The aim is to find the pressure at which In7Au4Sb (Amm2) has a volume per atom of 22.46 Å³ (within 0.05 Å³), using PBEsol calculations carried out with GPAW. Only the settings 0, 1, 2, 3 and 4 GPa were accessible in the calculations.

The first run, at 0 GPa, gives 23.53 Å³. The value obtained so far is too high. Since pressure lowers the volume per atom, the next run uses 2 GPa, which gives 22.95 Å³. A linear estimate from the last two points puts the target near 3.7 GPa, so the next run is at 4 GPa, the closest available setting. It yields 22.44 Å³. Since this is within the tolerance, no further runs are needed, and the search is complete after three runs.

For reference, the runs discussed above are summarized below in chronological order.

\begin{tabular}{lr}
\hline
pressure (GPa) & volume per atom (Å³) \\
\hline
0 & 23.53 \\
2 & 22.95 \\
4 & 22.44 \\
\hline
\end{tabular}